**Search over pressure for a set density of CdP2 (Pna2_1)**

Question: at which pressure does the density of CdP2 (Pna2_1) reach 4.318 g/cm³, within 0.010 g/cm³? Calculations with r2SCAN in VASP are used to find out. The available settings are 0, 1, 2, 3 and 4 GPa, and no others can be run.

Beginning with 0 GPa, the value comes out at 4.134 g/cm³.

So far the value is too low. Known from physics: pressure raises the density. Next run uses 1 GPa and gives 4.198 g/cm³.

On a linear estimate the target lies at about 2.9 GPa. The closest setting that can be run is 3 GPa: 4.318 g/cm³.

Close enough to 4.318 g/cm³. Stopped after three runs.